Goal: a minimum direct gap of 0.905 eV ± 0.009 eV for Si4Sn (I-4m2), by varying the biaxial strain in the (001) plane. Calculations: HSE06, VASP. All structures had been relaxed with r2SCAN first. Only the settings -2, -1, 0, +1 and +2 % are available for runs.

First, at 0 %, the result is 0.841 eV.
Too low, so a probe at −1 % follows and gives 0.872 eV.
Drawing a straight line through the last two results gives roughly −2.1 %. The closest setting, −2 %, yields 0.902 eV.
This lies within the tolerance. Done after three runs.